Here the task was to find, among 11 crystals of space group R-3m, a crystal with an electronic permittivity of 3.02 (tolerance 0.30). We worked through them one by one with PBE calculations in the unnamed code.

Here is the minimum direct gap for each candidate, as known from earlier calculations.

```json
[
  {"candidate": "B6Sb", "minimum direct gap (eV)": 2.3},
  {"candidate": "AlAgO2", "minimum direct gap (eV)": 1.7},
  {"candidate": "BP", "minimum direct gap (eV)": 2.4},
  {"candidate": "Y3In2N5", "minimum direct gap (eV)": 1.7},
  {"candidate": "Sc4GaN5", "minimum direct gap (eV)": 1.4},
  {"candidate": "AgBiO2", "minimum direct gap (eV)": 2.0},
  {"candidate": "Cs2BrCl", "minimum direct gap (eV)": 4.4},
  {"candidate": "Y2ScInN4", "minimum direct gap (eV)": 1.5},
  {"candidate": "Y2ScAlN4", "minimum direct gap (eV)": 1.3},
  {"candidate": "AgHF2", "minimum direct gap (eV)": 1.7},
  {"candidate": "KYS2", "minimum direct gap (eV)": 3.0}
]
```

Earlier work on crystals of space group R-3m had shown that a larger minimum direct gap mostly meant a lower electronic permittivity, so we chose accordingly.

We started with AgBiO2, which gave 6.47. The value was too high. Next came KYS2, a crystal with a larger minimum direct gap (3.0 eV), and it gave 4.77. Going by a straight line through the two latest results, we wanted a minimum direct gap near 4.0 eV. That pointed to Cs2BrCl, with 4.4 eV, which gave 2.44. So this is where the search ended. From the results so far and the rule we followed, the crystal we wanted should have had a minimum direct gap between 3.0 eV and 4.4 eV, but none of the untried candidates fell in that range. The closest we got was Cs2BrCl, at 2.44, and that was after three runs.